Finding the biaxial strain in the (001) plane that gives Sn (diamond) a chosen density

Task: find the biaxial strain in the (001) plane at which Sn (diamond) has a density of 5.778 g/cm³, give or take 0.010 g/cm³. Each run uses LDA in SIESTA 5.4.2. Calculations can be run at -3, -2, -1 and 0 %, and at no other setting.

Run one, at 0 %, returns 5.746 g/cm³. The current value is too low. It is known that stretching a crystal usually lowers its density. This points towards -2 %, which gives 5.865 g/cm³. Fit a straight line to the last two points. It meets the target at about -0.5 %. So the next run is at -1 %, the nearest setting, and gives 5.805 g/cm³. Settings -1 % and 0 % sit next to each other. Their results lie either side of 5.778 g/cm³. Neither falls within the tolerance. The best available is -1 %, at 5.805 g/cm³. Drawing a line between the two results gives about -0.5 %.